On the choice of share of Ti replaced by Nb for a specified Debye temperature in TiB2 (P6/mmm)

The question is at which share of Ti replaced by Nb the Debye temperature of TiB2 (P6/mmm) reaches 920.53 K, within 20.00 K. It is answered by calculations with PET-OMAD-S in UPET. At settings other than 0, 33.3, 66.7 and 100 %, no runs could be done.

Starting at 100 %, one obtains 810.22 K. Since the search began at an end of the range and the result there is too low, only one side of the range is left to examine. The calculation at 66.7 % gives 912.79 K. Since this value satisfies the tolerance, the search terminates after two runs.